Band gap of WSnO5 (Pmc2_1) as a function of biaxial strain in the (100) plane

The biaxial strain in the (100) plane is sought at which the band gap of WSnO5 (Pmc2_1) comes to 1.949 eV, within 0.004 eV. The band gap is calculated with PBEsol in GPAW. Given: calculations can be carried out at 0, +1, +2 and +3 % and at no intermediate or further setting.

First result, at 0 %, is 2.038 eV. Since the first run already sat at an end of the range and came out too high, every remaining candidate lies on one side of it. Next: +2 %. Result: 1.985 eV.

The linear estimate is about +3.4 %, and the nearest setting available is +3 %. It gives 1.952 eV. The target is 1.949 eV, and this result is within the tolerance. Total: three runs.